## Selection of a crystal with a target band gap from crystals that contain selenium

From a set of 9 crystals that contain selenium, a crystal with a band gap of 2.9 eV, allowing a deviation of 0.1 eV, is to be found. Each candidate is calculated individually in GPAW at the PBE0@PBE level. Prior to these calculations, all structures were relaxed with PBEsol.

The following table gives the known mean atomic mass of every candidate.

| candidate | structure | mean atomic mass (u) |
|---|---|---|
| Zn4Te3Se | P-43m | 90 |
| MgCdSe2 | P3m1 | 74 |
| ZnCd2HgSe4 | P-4m2 | 101 |
| SnPb2TeSe2 | I4mm | 136 |
| MgZnSe2 | P6_3mc | 62 |
| Zn2CdSe3 | P6_3mc | 80 |
| ZnCdSe2 | Cm | 84 |
| Zn3HgTe2Se2 | Pmm2 | 101 |
| MgZn4Se5 | R3m | 68 |

Candidates are selected using a trend found in earlier results for crystals that contain selenium: those with a higher mean atomic mass mostly have a smaller band gap.

The first candidate is Zn3HgTe2Se2, for which a band gap of 1.9 eV is obtained. This result is below the target, so a crystal with a lower mean atomic mass is taken next: MgCdSe2, whose mean atomic mass is 74 u. It gives 2.9 eV. The search ends here, since this crystal reaches the target of 2.9 eV within the tolerance after two runs.